For ScAs (rock salt), the biaxial strain in the (001) plane is varied until the strain normal to the plane is within 0.070 % of -0.657 %. All runs use PBE in GPAW 26.7.0. Calculations are available only at -2, -1, +1 and +2 %.

A first calculation at +1 % gives -0.330 %. +2 % is chosen next. The value so far is too high, and a crystal that is stretched in a plane usually gets thinner across it. The run with +2 % gives -0.652 %. The result matches -0.657 % within the tolerance. The search ends after two runs.